**Candidates from crystals that contain lead for a required minimum direct gap**

Aim: among 14 crystals that contain lead, find one with a minimum direct gap of 3.382 eV (tolerance 0.080 eV). Each candidate is calculated in turn with rev-vdW-DF2, using VASP 6.6.1. Formation energy for each candidate, from earlier calculations:

| candidate | structure | formation energy (eV/atom) |
|---|---|---|
| SnPb4TeSe4 | R3m | −0.515 |
| Sn5PbO6 | P4mm | −1.415 |
| GePbBr6 | P312 | −0.821 |
| SnPbF4 | P4/nmm | −2.415 |
| Sn3Pb5TeSe7 | Pm | −0.502 |
| LaNbPb2O6 | Pmm2 | −2.378 |
| BePbSeS | P3m1 | −0.553 |
| Pb2SeS | P4/nmm | −0.609 |
| PbI2 | P3m1 | −0.939 |
| HgPbSeS | P6_3mc | −0.269 |
| ZnPbSe2 | R3m | −0.509 |
| Pb4Sb2Te2S5 | R-3m | −0.493 |
| SiPb5O8 | P-1 | −1.501 |
| SnPb4Te4Se | R3m | −0.408 |

Past results for crystals that contain lead: where the formation energy is higher, the minimum direct gap is mostly smaller. Choosing candidates on that basis. Run 1: SnPb4Te4Se, with a minimum direct gap of 0.514 eV. Since the last result is too low, tried SnPbF4 (a lower formation energy, −2.415 eV/atom) and got 3.433 eV. Match found: this is the crystal that was looked for. Search closed.